For MgHgI4 (P-4m2), I want to know at which biaxial strain in the (001) plane the density equals 5.007 g/cm³ to within 0.005 g/cm³. I run SIESTA with optB88-vdW at a series of settings to find out. My runs are restricted to -1.5, -0.75, 0, +0.75 and +1.5 %.

My first calculation was at -1.5 %. The result is 5.057 g/cm³. The value so far was too high. Since stretching a crystal usually lowers its density, I moved to 0 %, on the side this points to, and obtained 5.005 g/cm³. Since this is within the tolerance, no further runs were needed. An interpolation between the runs places the setting for exactly 5.007 g/cm³ near -0.058 %.